Finding the biaxial strain in the (001) plane that gives LaMnO3 (Pnma) a target strain normal to the plane

Using r2SCAN as run in VASP 6.6.1, calculations are performed for LaMnO3 (Pnma) at several values of the biaxial strain in the (001) plane until its strain normal to the plane lies within 0.10 % of -1.01 %. The calculations are possible at the settings -1.6, -0.8, +0.8 and +1.6 % and at no others.

At +1.6 %, the first run gives a value of -1.45 %. A crystal that is stretched in a plane usually gets thinner across it, as is known from physics. With the current value too low, this fixes the side on which the next setting lies, and +0.8 % was therefore run. Its result was -0.74 %. Since the target of -1.01 % falls between the results for +0.8 % and +1.6 %, and these are neighbouring settings, no setting in between is available to try. Neither result is within the tolerance, so the search stops here. The better of the two is +0.8 %, with -0.74 %, and interpolating linearly gives about +1.10 % as the point where the target would be met.